# Screening of crystals of space group Cmmm for a specified maximum zone-centre phonon frequency without LO shift

Which of 13 crystals of space group Cmmm has a maximum zone-centre phonon frequency without LO shift of 416.9 cm⁻¹, within 20.0 cm⁻¹? Candidates are calculated one by one, using PET-OMAD-S in UPET. The candidates and their known mean atomic masses are listed below.

```
candidate  mean atomic mass (u)
TaW3Si8                    79.8
MoTe2O9                    41.3
TaNbW2Se8                 106.1
Ge3SnSe4                   81.6
TiAl3                      32.2
W2MoS9                     62.7
Cd2SnPbS4                  84.9
W3MoSi8                    72.7
W2Se3O3                    81.6
NbWMo2                    117.2
NbSbSe4                    88.4
Ta5Mo                     166.8
NbSbS4                     57.2
```

Earlier results for crystals of space group Cmmm show that those with a higher mean atomic mass mostly have a lower maximum zone-centre phonon frequency without LO shift. This guides the choice of candidates.

First candidate: Ge3SnSe4, giving a maximum zone-centre phonon frequency without LO shift of 162.2 cm⁻¹. This is below the target, so a crystal with a lower mean atomic mass was chosen next: MoTe2O9, whose mean atomic mass is 41.3 u. It gives 849.2 cm⁻¹. The last two results, joined by a straight line, point to a mean atomic mass of about 66.7 u. W2MoS9, with 62.7 u, is the closest remaining candidate and gives 454.1 cm⁻¹. The value exceeds the target. We therefore moved to W3MoSi8, whose mean atomic mass is higher at 72.7 u, and obtained 422.7 cm⁻¹. That identifies the crystal sought. The search is complete after four runs.